Which of 12 crystals that contain gallium has an estimated Vickers hardness of 3.23 GPa, within 0.10 GPa? To answer this, the estimated Vickers hardness is calculated for one candidate at a time with WC in SIESTA 5.4.2. The following table lists the bulk modulus of the candidates, drawn from calculations carried out earlier.

| candidate | structure | bulk modulus (GPa) |
|---|---|---|
| GaAlSb2 | P3m1 | 52.8 |
| Ga2SbAs | P3m1 | 57.6 |
| GaAs | zinc blende | 68.6 |
| GaInN2 | P-4m2 | 149.2 |
| Ga4Sb3P | P-43m | 55.3 |
| GaP | zinc blende | 84.5 |
| Ga4As3P | P-43m | 70.6 |
| Ga2AsP | P3m1 | 75.8 |
| GaInP2 | P-4m2 | 71.8 |
| GaAlP2 | P-4m2 | 83.0 |
| GaIn3Sb4 | P-43m | 45.0 |
| GaSb | wurtzite | 50.3 |

In earlier results for crystals that contain gallium, a higher estimated Vickers hardness was mostly found where the bulk modulus was higher. This relation, limited to crystals that contain gallium, is used to select candidates.

Beginning with Ga4Sb3P, the result is 5.00 GPa. Too high, so the search moves to a lower bulk modulus. GaIn3Sb4, at 45.0 GPa, yields 3.25 GPa. Being within the tolerance, this crystal satisfies the search, and no further candidates are examined.